Adjustment of biaxial strain in the (111) plane to reach the required volume per atom of SrPb3 (Cu3Au type)

Calculations with PBEsol in CP2K were run to find the biaxial strain in the (111) plane that brought the volume per atom of SrPb3 (Cu3Au type) to 32.7 Å³ within 0.1 Å³. The calculations could be set up at 0, +1, +2 and +3 % and at no other settings.

Run one was done at 0 % and gave 32.3 Å³.

It was known that stretching a crystal usually gives it more volume. As the current value was too low, the search moved to +1 %, which gave 32.7 Å³.

This was within the tolerance, and the search ended after two runs.